Among 10 crystals of space group P-43m, we seek one with a band gap of 1.596 eV within 0.050 eV. The calculations use HSEsol as implemented in VASP 6.6.1, one candidate at a time. The geometries come from an earlier relaxation with PBE. Each candidate is listed with its known mean atomic mass.

\begin{tabular}{lr}
\hline
candidate & mean atomic mass (u) \\
\hline
Al4SbAs3 & 56.8 \\
GaIn3P4 & 67.3 \\
NaSrIn3P4 & 64.3 \\
In4As3P & 89.4 \\
In4AsP3 & 78.4 \\
Mg4SnN4 & 30.2 \\
AlIn3As4 & 83.9 \\
GaIn3N4 & 58.8 \\
AlIn3Bi4 & 150.9 \\
In4SbAs3 & 100.7 \\
\hline
\end{tabular}

Previous results on crystals of space group P-43m indicate that the band gap is mostly smaller where the mean atomic mass is higher. The search relies on this trend.

The search begins with Al4SbAs3. Its band gap is 1.323 eV. The result is too low. We therefore pick a crystal with a lower mean atomic mass: Mg4SnN4, at 30.2 u. It gives 1.621 eV. With 1.621 eV, Mg4SnN4 lies within the tolerance. The search ends after two runs.